We screen 10 films with (10-11) faces for a surface energy of 1.595 J/m², allowing 0.030 J/m², with sequential EAM calculations in LAMMPS.

The table below gives the mean nearest-neighbour distance of every candidate from earlier calculations.

| candidate | crystal structure | film | mean nearest-neighbour distance (Å) |
|---|---|---|---|
| Al(10-11) | P6_3/mmc | 7.8 Å | 2.79 |
| MgAl2(10-11) | P-3m1 | 5.1 Å | 2.82 |
| Ag3Au2(10-11) | R-3m | 9.9 Å | 2.77 |
| Ru(10-11) | hcp | 6.1 Å | 2.64 |
| FeNi(10-11) | R-3m | 8.5 Å | 2.48 |
| Ni(10-11) | hcp | 5.6 Å | 2.45 |
| AlCu4(10-11) | R-3m | 9.2 Å | 2.51 |
| Zr(10-11) | hcp | 12.1 Å | 3.16 |
| Ag2Au(10-11) | CdI2 type | 7.2 Å | 2.81 |
| AlAg(10-11) | R-3m | 5.1 Å | 2.76 |

The choice of candidates follows a trend seen in earlier results for films with (10-11) faces. In these, a larger mean nearest-neighbour distance usually comes with a lower surface energy.

For MgAl2(10-11), the first candidate, the calculation gives 0.741 J/m².

The value falls short of the target. We therefore choose AlCu4(10-11), whose mean nearest-neighbour distance is smaller at 2.51 Å, and obtain 1.348 J/m².

A smaller mean nearest-neighbour distance should raise the result, so we calculate Ni(10-11), with 2.45 Å, and find 1.761 J/m².

A linear estimate from the last two results places the target near a mean nearest-neighbour distance of 2.47 Å. The nearest remaining candidate, FeNi(10-11) with 2.48 Å, yields 1.740 J/m².

The search ends here without a match. Taken together with the rule that guides the search, the results so far place the wanted crystal at a mean nearest-neighbour distance between 2.48 Å and 2.51 Å, yet none of the untried candidates lies in that range. The closest result is that of FeNi(10-11), with 1.740 J/m².